# A target mean nearest-neighbour distance among crystals that contain gallium

Target: a mean nearest-neighbour distance of 2.5216 Å, give or take 0.0300 Å. Candidates: 16 crystals that contain gallium. Method: PBEsol in VASP, one crystal per run. The mean atomic mass of every candidate is already known:

```
candidate	structure	mean atomic mass (u)
GaCuSeS	Cc	61.08
NdGaO3	cubic perovskite	52.39
AlGa2Sb4As	P-4m2	91.05
GaInBiSb	R3m	128.82
GaAgTe2	R-3m	108.20
Sc2GaInN4	P4mm	41.31
AlGa4In3P8	Pm	56.13
V3Ga2N	P4_132	51.05
Sc2Ga2As3N	I4/mmm	58.52
V3Ga3As8	P-6	68.67
Al3GaS4	I-42m	34.86
Al2Ga3N5	I-4m2	33.32
AlGa2InAs4	Amm2	72.62
LaGa6	P4/nbm	79.61
AlGa7SbAs5P2	Pm	67.09
Ga3In2N5	C2	50.88
```

Earlier results on crystals that contain gallium link the two properties. Where the mean atomic mass is higher, the mean nearest-neighbour distance is mostly larger as well, and this guides which candidate to try. The first crystal calculated is AlGa2Sb4As. Result: 2.6765 Å. The result is above the target, so we move to a lower mean atomic mass. AlGa2InAs4 has 72.62 u and gives 2.4756 Å. The last two results, on a straight line, point to a mean atomic mass of about 76.84 u. LaGa6 is closest with 79.61 u and gives 2.5810 Å. So this is where the search stops. Going by the results so far and the rule we used to pick candidates, the crystal we want should have a mean atomic mass between 72.62 u and 79.61 u. None of the untried candidates falls in that range. The closest we got was AlGa2InAs4's, at 2.4756 Å.